The task is to find, among 15 crystals that contain gallium, a crystal with a band gap of 3.26 eV, within 0.08 eV. Each candidate is calculated in turn with SCAN in VASP 6.6.1. Before these calculations, all structures had been relaxed with r2SCAN.

The table below gives the known mean atomic mass of each candidate.

| candidate | structure | mean atomic mass (u) |
|---|---|---|
| Ga2Cu | CdI2 type | 68 |
| AlGaInAs3 | I4mm | 73 |
| Ga2HgS4 | I-4 | 67 |
| GaInTeSe | Ima2 | 98 |
| GaAlN2 | P-4m2 | 31 |
| HfGaNi | P-62m | 102 |
| Ga2PN | Cm | 46 |
| GaIn5As6 | P-4m2 | 91 |
| AlGa3As3N | P3m1 | 59 |
| Al2Ga3In2BP8 | Pm | 47 |
| AlGaInTe3 | C2/m | 99 |
| Ba6AlGaO10 | I-42m | 60 |
| GaAlSb2 | Cm | 85 |
| Zn3GaInO6 | R3m | 43 |
| InGaZnO4 | R3m | 45 |

For crystals that contain gallium, earlier results suggest a simple guide: a higher mean atomic mass usually comes with a smaller band gap. First up is GaIn5As6. Its band gap is 0.00 eV. Too low. We move to GaAlN2, whose mean atomic mass is lower at 31 u, and get 3.29 eV. That meets the target of 3.26 eV, and this crystal is the one we were after.